Target: a lattice parameter c of 11.5573 Å for InGeBiTe4 (I-4m2), to within 0.0300 Å, by varying the pressure. Calculations were done with PBEsol in CP2K 2026.2. The settings open to us are limited to 0, 2, 4, 6 and 8 GPa.

The first run, at 0 GPa, gives 12.0404 Å. So far the result is too high, and pressure usually shortens the lattice parameters. That points to 2 GPa, which gives 11.8534 Å.

From the last two runs, a linear estimate gives roughly 5.2 GPa. The run at 6 GPa, the closest available, yields 11.5579 Å. Close enough to 11.5573 Å, so the search is complete.